# Progress on matching a set effective electron mass among crystals that contain bismuth

We have been working through 13 crystals that contain bismuth to find one with an effective electron mass of 0.51 mₑ, within 0.02 mₑ, by calculating the effective electron mass of each candidate in turn with r2SCAN+D3(BJ) in VASP 6.6.1.

Previous calculations provide the minimum direct gap for all candidates, which are summarised in the table that follows.

| candidate | minimum direct gap (eV) |
|---|---|
| BiSbSe3 (Cm) | 0.405 |
| Bi2IClO2 (Pmn2_1) | 2.434 |
| In5BiS9 (Cm) | 2.050 |
| ScBiSb2Te6 (R3m) | 0.763 |
| BiAsTeSe2 (R3m) | 0.671 |
| Hg3Bi2S2Cl8 (C2/m) | 3.478 |
| Bi3SbTe5S (Cm) | 0.478 |
| NbBiC2 (P6_3mc) | 1.381 |
| Bi5Sb3Se12 (Pm) | 1.181 |
| TaBiC2 (P6_3mc) | 1.664 |
| Bi2As4Te8Se (Cm) | 0.500 |
| Bi2Se2ICl (Pmn2_1) | 1.978 |
| BiSb3Te2Se4 (Pm) | 0.676 |

Among crystals that contain bismuth, a larger minimum direct gap has generally gone together with a larger effective electron mass in earlier results, so the search was steered accordingly.

Our starting point was Bi2IClO2, for which the calculation gave 0.55 mₑ. This is too high, so we turned next to a crystal with a smaller minimum direct gap, namely In5BiS9, whose minimum direct gap is 2.050 eV. It gave 0.52 mₑ. That matches the target of 0.51 mₑ, and the search was complete.